## Finding the biaxial strain in the (11-20) plane that gives Re3N (P-6m2) a chosen mean nearest-neighbour distance

The target is a mean nearest-neighbour distance of 2.288 Å for Re3N (P-6m2), with a tolerance of 0.002 Å. We vary the biaxial strain in the (11-20) plane and calculate each setting with PBEsol in VASP 6.6.1. The choice is limited to 0, +1, +2 and +3 %. Runs at other settings are not possible.

At 0 %, the first calculation gives 2.284 Å. The result so far is too low, and stretching a crystal usually moves its atoms apart. On that basis the search continues with +1 %, which returns 2.293 Å. Settings 0 % and +1 % bracket the target of 2.288 Å, but neither result lies within the tolerance, and there is no available setting between them. The best we can report is 0 %, which gave 2.284 Å. Linear interpolation between the two places the target at about +0.4 %.